Which of 11 cadmium-doped crystals has a change in volume per atom of 0.93 %, within 0.08 %? Candidates were calculated one at a time with PET-OMat-S in UPET.

For each candidate the distance to the site's neighbours was known from earlier calculations, as listed in the following table.

```
candidate   crystal structure                      defect  mean distance to neighbours (Å)
ScGaCu2O4               P-3m1  Cd-doped, cell of 32 atoms                             2.26
TiAlCo2               Heusler  Cd-doped, cell of 32 atoms                             2.61
Al2NiAgRu                I4mm  Cd-doped, cell of 25 atoms                             2.91
NbN                 NiAs type  Cd-doped, cell of 36 atoms                             2.35
SiC               zinc blende  Cd-doped, cell of 54 atoms                             2.16
LiAuS                    Fddd  Cd-doped, cell of 24 atoms                             2.66
GaIn2Sb3                I-4m2  Cd-doped, cell of 30 atoms                             2.86
ZnAg2I4                Pmn2_1  Cd-doped, cell of 28 atoms                             2.84
Al3GaAs2P2                 Cm  Cd-doped, cell of 32 atoms                             2.58
Rb3AuO2                  R-3c  Cd-doped, cell of 24 atoms                             2.03
LaPd2As2               I4/mmm  Cd-doped, cell of 25 atoms                             2.72
```

The choice was guided by earlier results for cadmium-doped crystals, in which a larger distance to the site's neighbours mostly went with a smaller change in volume per atom. The first candidate was Cd-doped SiC, with a change in volume per atom of 1.99 %. This was too high, so a crystal with a larger distance to the site's neighbours came next: Cd-doped Al3GaAs2P2, whose distance to the site's neighbours was 2.58 Å. It gave 1.49 %. Being too high, the result pointed to a larger distance to the site's neighbours. Cd-doped ZnAg2I4 (2.84 Å) was calculated next and gave 1.38 %. The result was too high. Next came Cd-doped Al2NiAgRu, with a larger distance to the site's neighbours of 2.91 Å, which gave 0.95 %. That result was within the tolerance, and the search among the crystals ended with this one.